# Finding the share of Ag replaced by Au that gives MgAgSb (half-Heusler) a chosen density

We want the density of MgAgSb (half-Heusler) to come to 7.342 g/cm³, within 0.100 g/cm³, and ask which share of Ag replaced by Au achieves this. The answer comes from PET-OMAD-S calculations in UPET 0.3.1. Only the settings 0, 25, 50, 75 and 100 % are open to calculation, and no values in between can be tried.

We begin at 25 % and obtain 6.779 g/cm³. The value is too low, but from one run we cannot tell the direction. So we try 75 %, which gives 7.903 g/cm³. The last two points, joined by a straight line, reach the target at about 50 %. At 50 %, the nearest setting, the result is 7.337 g/cm³. This is within the tolerance, and the search ends here after three runs.

The table below lists all runs described above, in the order in which they were carried out.

```
share replaced (%),density (g/cm³)
25,6.779
75,7.903
50,7.337
```